To find which of 10 films with (110) faces has an ionisation energy within 0.100 eV of 5.004 eV, I calculated the candidates in turn with PW91, using SIESTA 5.4.2. The structures themselves come from an earlier relaxation with PBEsol.

Here is the band gap for each candidate, taken from earlier calculations:

```
candidate	crystal structure	film	band gap (eV)
TiTaO4(110)	I4_1md	9.5 Å	0.2
Ba2YNbO6(110)	Fm-3m	8.9 Å	2.4
V2Zn2O7(110)	C2/m	15.1 Å	2.2
In2Si2O7(110)	C2/m	15.6 Å	2.3
InAs(110)	zinc blende	6.5 Å	0.5
Al5Ga2N7(110)	–	11 Å, Ga at the surface	2.5
GaAs(110)	zinc blende	6.0 Å	0.3
Si2N2O(110)	–	9 Å, N at the surface	3.6
YSc4N5(110)	I4/mmm	4.6 Å	0.3
Al5In2N7(110)	–	11 Å, In at the surface	0.5
```

I chose with one rule in mind: for films with (110) faces, earlier results show the band gap and the ionisation energy mostly rise together, so a larger band gap points to a higher ionisation energy.

For Al5Ga2N7(110), my first calculation, I got 5.923 eV.

Too high. Next I took V2Zn2O7(110), whose band gap is smaller (2.2 eV), and got 7.171 eV.

V2Zn2O7(110) moved the result away from the target despite its band gap, which shows that band gap isn't the whole story. The search went on from there. Being above the target, this calls for a candidate with a smaller band gap. GaAs(110), at 0.3 eV, gives 4.939 eV.

That makes this the crystal I was after, matching 5.004 eV closely enough.